The question for FeSbS (P2_1/c) is which share of Sb replaced by As gives a mean nearest-neighbour distance of 2.285 Å within 0.004 Å. Runs with PBEsol in VASP 6.6.1 settle it. The available runs cover 0, 25, 50, 75 and 100 % and no other settings.

The search begins at 0 %, which gives 2.293 Å.

Run one was made at the edge of the available settings. Its value was too high, which leaves settings on one side only. Setting 50 % comes next and gives 2.256 Å.

The target lies between the results at 0 % and 50 %, so we run at 25 %, which lies between them. It gives 2.275 Å.

Between the neighbouring settings 0 % and 25 %, the result passes 2.285 Å, but neither setting lands within the tolerance. The best available is 0 %, which gives 2.293 Å. Interpolating linearly between the two results gives an estimate of about 11 %.